Screening crystals that contain strontium by effective hole mass

The task is to find which of 11 crystals that contain strontium has an effective hole mass of 1.381 mₑ, within 0.080 mₑ. We calculate the effective hole mass for one candidate at a time with PBEsol in VASP. Here are the minimum direct gaps of the candidates, all from earlier calculations.

```
candidate              minimum direct gap (eV)
Sr2HfTiO6 (P4/m)                           2.6
SrCeO3 (P3m1)                              2.0
SrPbNF (R3m)                               1.5
Sr2MoPbO6 (Fm-3m)                          0.4
Ba3SrTa2O9 (P6_3/mmc)                      3.9
Sr3TeO6 (R-3)                              3.6
Sr2SiCN4 (C2/m)                            1.6
NaSr2AsI2 (P-6m2)                          0.8
SrPbI2F2 (R-3m)                            3.0
SrO2 (Cmcm)                                2.9
SrMg2N2 (P-3m1)                            1.8
```

We can use a trend from earlier results here. For crystals that contain strontium, those with a larger minimum direct gap mostly also have a larger effective hole mass.

1. We start with Sr3TeO6, which gives 1.957 mₑ.
2. That is too high, so we move to a crystal with a smaller minimum direct gap: SrO2, at 2.9 eV. It gives 1.512 mₑ.
3. From a straight line through the last two results, the target should sit at a minimum direct gap of about 2.7 eV. Sr2HfTiO6, with 2.6 eV, is the nearest remaining candidate and gives 1.203 mₑ.

The search stops here with no hit. Judging from the results and the selection rule, the minimum direct gap of the wanted crystal should lie between 2.6 eV and 2.9 eV, and no candidate left on the list has a minimum direct gap in that window. For reference, the nearest value came from SrO2: 1.512 mₑ.